Adjusting biaxial strain in the (001) plane to set the minimum optical phonon frequency of Y2ScInN4 (Cm)

Calculations with r2SCAN in the unnamed plane-wave code were used to find the biaxial strain in the (001) plane that brings the minimum optical phonon frequency of Y2ScInN4 (Cm) to 95.2 cm⁻¹ within 2.0 cm⁻¹. The computed settings are restricted to -2, -1, 0, +1 and +2 %.

The first run, at 0 %, gives 110.0 cm⁻¹.

The result lies above the target. A second run at -1 %, needed to establish the direction, gives 117.6 cm⁻¹.

A linear estimate based on the last two runs gives about +1.9 %. Of the available settings, +2 % is closest. It yields 91.0 cm⁻¹.

With the target between the values at 0 % and +2 %, the next setting is +1 %. The result is 101.4 cm⁻¹.

The target of 95.2 cm⁻¹ lies between the results for the neighbouring settings +1 % and +2 %, but neither is within the tolerance. The closest is +2 %, with 91.0 cm⁻¹. Linear interpolation between the two results reaches the target at about +1.6 %.